**Screening single layers for a target electron affinity**

The search looks among 14 single layers for one with an electron affinity of 4.13 eV, to within 0.05 eV. Candidates are calculated one after the other with LDA in GPAW 26.7.0. The calculations start from structures that had already been relaxed with r2SCAN+D3(BJ). The candidates and their band gap, as found in earlier calculations, are as follows.

```
candidate  band gap (eV)
AlTe               1.810
Sb4Te5Se           0.579
CrSiTe3            0.563
NbS2Br2            1.641
ZrHf2Se6           0.409
TiS3               0.165
Cu2WS4             1.574
Zr2HfSe6           0.480
SiS                0.166
ZrHfSe3S           0.451
CrGeTe3            0.290
ZnPS3              2.074
ZrSeS              0.678
HfSn2S6            0.842
```

For single layers, earlier results suggest that the electron affinity is mostly smaller where the band gap is larger. The choice of candidates follows this trend.

Starting with Sb4Te5Se, the electron affinity comes out at 4.40 eV.

To bring the value down, a crystal with a larger band gap is chosen: HfSn2S6, at 0.842 eV. It gives 5.89 eV.

Contrary to the rule of thumb, HfSn2S6 took the value further from the target. The band gap is evidently not the only factor, and the search goes on. Since the value is too high, the search turns to a larger band gap, choosing ZnPS3 (2.074 eV). It gives 4.13 eV.

Since the value is within the tolerance, this crystal is the answer, and no further crystals need to be checked.